The aim is to find, among 16 crystals that contain tantalum, one with a formation energy of -2.9667 eV/atom, within 0.1000 eV/atom. We calculate the formation energy for one candidate at a time with r2SCAN in the unnamed code.

The table below lists the mean nearest-neighbour distance of each candidate, as found in earlier calculations.

| candidate | structure | mean nearest-neighbour distance (Å) |
|---|---|---|
| Sr2TiTaO6 | P4/mmm | 2.15 |
| Ba2ScTaO6 | P4/mmm | 2.17 |
| Ta3W2N5 | Amm2 | 2.21 |
| Ta2Nb3 | R-3m | 2.82 |
| Ta3AlC | Pm-3m | 2.31 |
| TaNb3Se8 | Cmmm | 2.54 |
| TaAlCuAg | P4mm | 2.64 |
| LiTaO3 | R-3c | 1.97 |
| Ta2Si3Ge | P4mm | 2.69 |
| TaVN | P4/nmm | 2.13 |
| Ti6Ta5NbAl12 | I4/mmm | 2.82 |
| Ca2TaBiO6 | Pmm2 | 2.05 |
| ScTaRu2 | Heusler | 2.74 |
| TiTaCN | Pmm2 | 2.20 |
| TaAg5 | C2/m | 2.80 |
| ZrTa2N3 | P-62m | 2.15 |

Earlier results for crystals that contain tantalum show that those with a larger mean nearest-neighbour distance mostly have a higher formation energy. This helps decide which candidate to try next.

1. First up is Ta2Nb3. Its formation energy comes out at -0.0047 eV/atom.
2. The result is above the target, so the next candidate should have a smaller mean nearest-neighbour distance. Ca2TaBiO6, with 2.05 Å, comes out at -2.5707 eV/atom.
3. That is too high, so next comes a crystal with a smaller mean nearest-neighbour distance: LiTaO3, at 1.97 Å. It gives -2.9334 eV/atom.

That fits, so the search stops with this crystal.